Which of 8 crystals of space group Cm has a minimum direct gap of 0.658 eV, within 0.100 eV? The minimum direct gap is calculated for one candidate at a time with evGW0@r2SCAN in VASP. The crystal structures were relaxed beforehand with HSE06. For each candidate the mean atomic mass is known beforehand:

| candidate | mean atomic mass (u) |
|---|---|
| B2SbAs | 54.6 |
| Mg4Te3S | 64.0 |
| Ge2Bi2Se5 | 106.5 |
| Sc3Al4GaN8 | 26.5 |
| Ge2Bi2S5 | 80.4 |
| Mg2ZnCdTe4 | 92.1 |
| Ge2Bi2Te5 | 133.5 |
| Al4Sb2AsP | 57.2 |

Among crystals of space group Cm, a higher mean atomic mass has mostly gone with a smaller minimum direct gap in earlier results. The choice of candidates follows this rule.

The first candidate, Mg2ZnCdTe4, gives a minimum direct gap of 2.802 eV. Too high, so the search turns to a higher mean atomic mass, choosing Ge2Bi2Te5 (133.5 u), which gives 0.612 eV. This crystal is therefore the one sought, and the search ends.